# Finding the pressure that gives BaNa4N2 (I4_1/amd) the wanted lattice parameter a

Using Quantum ESPRESSO 7.5 with PBE, I searched for the pressure at which the lattice parameter a of BaNa4N2 (I4_1/amd) comes to 4.438 Å, within 0.009 Å. For this check, the available settings are 0, 2, 4 and 6 GPa, so the answer has to come from one of those.

The first calculation, at 0 GPa, gives 4.572 Å. Pressure usually shortens the lattice parameters. Given that the value is too high, 4 GPa is the sensible next setting, and it gives 4.440 Å. Close enough to the target of 4.438 Å. Done after two runs.